**Target minimum direct gap: a search through crystals of three elements**

The question is which of 13 crystals of three elements has a minimum direct gap of 7.11 eV, within 0.30 eV. The minimum direct gap is calculated with QSGW in VASP, one candidate at a time. The crystal structures had been relaxed with r2SCAN before these calculations. The candidates and their known mean atomic masses are as follows.

| candidate | structure | mean atomic mass (u) |
|---|---|---|
| Ti2CN4 | P-3m1 | 23.4 |
| CaMoO4 | I4_1/a | 33.3 |
| GaAlAs2 | P3m1 | 61.6 |
| MgMoN2 | P6_3/mmc | 37.1 |
| AlInAs2 | P3m1 | 72.9 |
| ScAsO4 | Cmmm | 30.6 |
| NbGaPt | half-Heusler | 119.2 |
| Ca2MgO3 | P-3m1 | 25.4 |
| NbInPt | half-Heusler | 134.3 |
| Ca2SeS | P-4m2 | 47.8 |
| Hf2CN4 | P-3m1 | 60.7 |
| SiGeO4 | I4_1md | 27.5 |
| ScSbO4 | Cmmm | 38.5 |

For crystals of three elements, earlier results link the mean atomic mass to the minimum direct gap. A higher mean atomic mass mostly means a smaller minimum direct gap. Candidates are chosen accordingly.

The first calculation is for Hf2CN4. The result is 4.43 eV. The last result is too low. A crystal with a lower mean atomic mass is next. This is Ca2MgO3, with a mean atomic mass of 25.4 u. It gives 7.79 eV. A straight line through the last two results puts the target at a mean atomic mass of about 32.5 u. Among those left, CaMoO4 comes nearest, at 33.3 u. It gives 6.41 eV. The last two results define a straight line. It reaches the target near a mean atomic mass of 29.3 u. ScAsO4 is the nearest candidate left, at 30.6 u. It gives 4.07 eV. ScAsO4 did not bring the result closer. The mean atomic mass is only a rough guide. Since the value is too low, SiGeO4 follows. Its mean atomic mass of 27.5 u is lower. The calculation gives 7.20 eV. Its value meets the target of 7.11 eV within the tolerance. The search stops with this crystal.